# Finding the pressure that sets the minimum direct gap of ScAlMgO4 (R3m)

Calculations with PBE in Quantum ESPRESSO are used to locate the pressure at which the minimum direct gap of ScAlMgO4 (R3m) equals 4.646 eV to within 0.030 eV. Lattice parameters and atomic positions were fixed at the values from a PBEsol relaxation. Runs are available only at 0, 2, 4 and 8 GPa.

The first run, at 0 GPa, gives 4.453 eV. The first result, obtained at the outermost setting, is under the target. All remaining settings therefore lie in one direction, and the next run, with 2 GPa, gives 4.525 eV. From the last two runs, a straight line places the target at roughly 5.4 GPa, so the nearest available setting, 4 GPa, is run next and gives 4.593 eV. The last step went the right way but not far enough, so the next run is at 8 GPa. It gives 4.723 eV. Neither 4 GPa nor 8 GPa gives a result within the tolerance, although the target of 4.646 eV falls between them. These are neighbouring settings, so no other choice remains. The closest result is 4.593 eV, for 4 GPa, and a straight line between the two points reaches the target at about 5.6 GPa.